For BaZr2PbO6 (Amm2), the pressure is sought that yields a lattice parameter a of 8.2033 Å, with a tolerance of 0.0090 Å. Answers are obtained from r2SCAN calculations carried out with GPAW 26.7.0. Calculations could be carried out only at 0, 3, 6, 9 and 12 GPa.

At 0 GPa, the first result is 8.3455 Å. The current value is too high. As pressure usually shortens the lattice parameters, the appropriate next setting is 3 GPa, for which the calculation returned 8.2950 Å.

A linear estimate based on the last two runs places the target near 8.4 GPa. The closest available setting is 9 GPa, which yields 8.2020 Å. With this result inside the tolerance, the search is complete after three runs in total.